**The pressure at which SrBiSbO6 (P312) reaches a chosen birefringence**

We look for the pressure that brings the birefringence of SrBiSbO6 (P312) to -0.2666, allowing a deviation of 0.0030. Each run uses PBEsol in the unnamed plane-wave code. The available settings are 5, 10, 15 and 20 GPa, and no other values can be run.

At 15 GPa, the first calculation gives -0.2302. Too high so far. To learn which way the value moves, we make a second run at 5 GPa, which gives -0.2669. No more runs are needed, since this result is within the tolerance of the target.